For ZnHgTeSe (P3m1), which thickness of a film with (11-20) faces gives a minimum direct gap of 0.849 eV? A result within 0.030 eV counts. We find out with PBEsol in GPAW 26.7.0. The geometry of each crystal was relaxed earlier, using r2SCAN. Only a fixed set of settings can be run: 6.5, 8.6, 10.8 and 12.9 Å.

First run: at 12.9 Å, we get 0.693 eV. Since the first setting was at the end of the list and gave a value that is too low, the remaining settings all lie on one side. We take 10.8 Å. The result is 0.844 eV. That is within the tolerance, so the search stops here.